### Finding the biaxial strain in the (001) plane at which TaWMo2 (P2/m) reaches a target in-plane stress

I looked for the biaxial strain in the (001) plane that brings the in-plane stress of TaWMo2 (P2/m) to −7.064 GPa, within 0.700 GPa, using PET-OMAD-S in UPET and trying one setting after another. The settings open to us are -2, -1, +1 and +2 %, and no other values can be run.

To begin with I tried −1 %, which gave −3.354 GPa.

Since the value was too high and more stretching needs more tensile stress, the sensible next step was −2 %. It gave −6.908 GPa.

Since this lies within the tolerance, the search was complete after two runs.